There are 8 candidates, all crystals of space group P-6m2 that contain ruthenium. The goal is a maximum zone-centre phonon frequency without LO shift of 317.40 cm⁻¹, with a tolerance of 6.00 cm⁻¹. Calculations use SevenNet-l3i5 in SevenNet, one crystal at a time. Each candidate has a bulk modulus from earlier calculations. These are listed below.

```json
[
  {"candidate": "Co5CuRu", "bulk modulus (GPa)": 197.4},
  {"candidate": "GaRu6Sn", "bulk modulus (GPa)": 244.2},
  {"candidate": "Al2Co3Ru3", "bulk modulus (GPa)": 211.2},
  {"candidate": "Ni5CuRu", "bulk modulus (GPa)": 187.7},
  {"candidate": "YGaRu3Bi", "bulk modulus (GPa)": 138.2},
  {"candidate": "Al5CuRu", "bulk modulus (GPa)": 119.3},
  {"candidate": "Al3Cu3Ru2", "bulk modulus (GPa)": 125.0},
  {"candidate": "CoPd2RuGe2", "bulk modulus (GPa)": 210.8}
]
```

The choice is guided by earlier results for crystals of space group P-6m2 that contain ruthenium. There, a higher bulk modulus usually means a lower maximum zone-centre phonon frequency without LO shift. The first candidate is CoPd2RuGe2. Its maximum zone-centre phonon frequency without LO shift comes out at 249.40 cm⁻¹. The value lies below the target. A candidate with a lower bulk modulus is needed. Co5CuRu, at 197.4 GPa, gives 316.24 cm⁻¹. This is the crystal sought. The search ends after two runs.